### Finding the share of Mg replaced by Zn that gives MgF2 (P4_2/mnm) a chosen lattice parameter a

The question now is at which share of Mg replaced by Zn the lattice parameter a of MgF2 (P4_2/mnm) reaches 4.6622 Å, to within 0.0040 Å. I answer it with PBEsol calculations in the unnamed plane-wave code. Keep in mind that the only settings I am able to compute are 0, 25, 50, 75 and 100 %.

Starting at 75 %, I find 4.6984 Å. The value is too high. With only one run I cannot yet tell in which direction to move, so I make a second run at 25 %, which gives 4.6596 Å. That is within the tolerance, so I stop here.